We search 13 crystals of space group I4/mmm for one with a bulk modulus of 43.36 GPa, give or take 7.00 GPa, running r2SCAN in the unnamed plane-wave code for one candidate at a time. The table lists the volume per atom of every candidate, taken from earlier calculations.

```
candidate   volume per atom (Å³)
Al4Co2RhRu                12.289
Al6CuPt2                  16.701
Ta8Cr                     17.335
CuPt8                     14.914
In8CoCuPd2                20.914
Rb5Ca2As3                 36.194
AlNi2                     11.255
Si                        21.281
La3TeS2                   28.611
NiSi2                     12.521
Lu3InN4                   13.206
ZrCo2Si2                  13.278
In                        26.277
```

Earlier results for crystals of space group I4/mmm show that those with a larger volume per atom mostly have a lower bulk modulus. This guides the choice of candidates.

1. We start with Lu3InN4 and get 183.87 GPa.
2. That is too high, so we move to a crystal with a larger volume per atom: In, at 26.277 Å³. It gives 41.68 GPa.

The result meets the target of 43.36 GPa, so this crystal is the answer.